# Selection among crystals of space group P3m1 by minimum direct gap

Which of 11 crystals of space group P3m1 has a minimum direct gap of 4.06 eV within 0.10 eV? Candidates are calculated one at a time with PBE0@PBE in GPAW 26.7.0. The geometries used here come from an earlier relaxation with PBEsol. Each candidate's mean atomic mass is available in advance, as listed:

```
candidate   mean atomic mass (u)
Ge2SnTe2Se                 99.69
Si7SnC8                    25.71
YAlN2                      35.98
Ga3AsP2                    57.67
CaMgTe2                    79.90
In3BN4                     51.41
AlTlAsP                    84.31
Cd2TeSe                   107.85
AlGaB2N4                   21.79
MgZnCd2O4                  47.31
Mg3CdS4                    39.20
```

The choice of candidate follows a trend seen in earlier results for crystals of space group P3m1. There, a higher mean atomic mass mostly comes with a smaller minimum direct gap.

The search starts with MgZnCd2O4, which gives 2.14 eV.

The result is below the target, so the next candidate has a lower mean atomic mass: Si7SnC8, at 25.71 u. It gives 4.17 eV.

To bring the value down, a crystal with a higher mean atomic mass is taken: YAlN2, at 35.98 u. Its result is 4.35 eV.

The value for YAlN2 is further from the target than before, which the rule of thumb does not predict. Other factors besides the mean atomic mass apply, and the search proceeds. Since the value exceeds the target, Mg3CdS4 is chosen next for its higher mean atomic mass of 39.20 u. Result: 4.00 eV.

Result accepted: Mg3CdS4, with 4.00 eV. This meets the target of 4.06 eV after four runs.